We search for the pressure that brings the change in volume per atom of Si4Ge5Pb2C (P3m1) to -9.1 % within 0.3 %, using r2SCAN+rVV10 in VASP. The available runs cover 1.5, 3, 4.5 and 6 GPa and no settings in between.

Starting at 1.5 GPa, the result is -2.7 %.

The search opens at the extreme end of the range, and the result there is too high. That leaves settings on one side only. We run 4.5 GPa next and obtain -7.1 %.

From the last two runs, a linear estimate gives about 5.9 GPa. The closest setting is 6 GPa, and it gives -8.9 %.

This lies within the tolerance around the target of -9.1 %, so the search stops after three runs.

The runs described above appear below in chronological order.

| pressure (GPa) | change in volume (%) |
|---|---|
| 1.5 | -2.7 |
| 4.5 | -7.1 |
| 6 | -8.9 |